This section determines the biaxial strain in the (0001) plane at which the in-plane stress of NaBiS2 (R-3m) equals −1.5 GPa to within 0.2 GPa, using PBE calculations in GPAW. Only the settings -1.6, -0.8, +0.8 and +1.6 % are accessible to the calculations.

The search begins at +0.8 %, where the value is 0.7 GPa. The current value is too high. It is known that more stretching needs more tensile stress. The search therefore moves to −1.6 %, which yields −1.6 GPa. The target, −1.5 GPa, is thus reached within the tolerance after two runs. The setting at which the value would be exactly −1.5 GPa is estimated by interpolation as about −1.496 %.